# Biaxial strain in the (001) plane as a handle on the volume per atom of Li2TiSiO5 (P4/nmm)

We look for the biaxial strain in the (001) plane at which Li2TiSiO5 (P4/nmm) has a volume per atom of 10.132 Å³, within 0.006 Å³, using PBEsol in VASP. The set of possible settings is limited to -0.75, 0, +0.75 and +1.5 %.

The search begins with a run at 0 %, which gives 10.091 Å³. So far the result is too low, and stretching a crystal usually gives it more volume. That points to +0.75 % as the next setting. It gives 10.130 Å³. That is within the tolerance, which ends the search after two runs.